Reaching a target Grüneisen parameter in Na2O (antifluorite) by varying the pressure

At which pressure does the Grüneisen parameter of Na2O (antifluorite) come to 1.307, within 0.003? This is determined here by calculations with PBEsol, carried out in Quantum ESPRESSO 7.5. Runs can be performed at 0, 2.5, 5 and 7.5 GPa, and at no settings in between.

The search begins at 0 GPa, with a result of 1.484. The opening run sat at one end of the available settings, and the value it produced was too high. The remaining candidates all lie on one side, so 5 GPa comes next. Its result is 1.312.

Since the change was in the right direction but too small, the next calculation goes further, to 7.5 GPa, and gives 1.305. This meets the target of 1.307 within the tolerance, so the search stops after three runs. Between the runs, the value would equal 1.307 exactly at roughly 6.79 GPa, by interpolation.